### Searching crystals of three elements for one with a wanted mean nearest-neighbour distance

Here is how I searched the 11 crystals of three elements for one with a mean nearest-neighbour distance of 1.956 Å, to within 0.040 Å. Each mean nearest-neighbour distance was calculated separately with optPBE-vdW in VASP 6.6.1. For every candidate the mean atomic mass was already available, as the table below shows.

```
candidate  structure  mean atomic mass (u)
SiGe3Sn2        P3m1                  80.6
B2AsN          P-4m2                  27.6
Al5InP6         C222                  36.3
C4S3N5           P-1                  17.9
Sn2PbS3        P-3m1                  90.1
YCuO2           R-3m                  46.1
Cu3Ag3Pt        Cmcm                 101.3
NbAlO4      P2_12_12                  30.6
TiMoN2          R-3m                  43.0
Ti3SeS5           R3                  42.5
La2AsN        P4/nmm                  91.7
```

Since earlier results for crystals of three elements show that a higher mean atomic mass mostly comes with a larger mean nearest-neighbour distance, I let this guide the choice.

For Cu3Ag3Pt, the first one I calculated, the result was 2.676 Å. That is too high, so next I took a crystal with a lower mean atomic mass: YCuO2, whose mean atomic mass is 46.1 u. It gave 1.957 Å. That matches 1.956 Å, so this crystal is the one the search was after.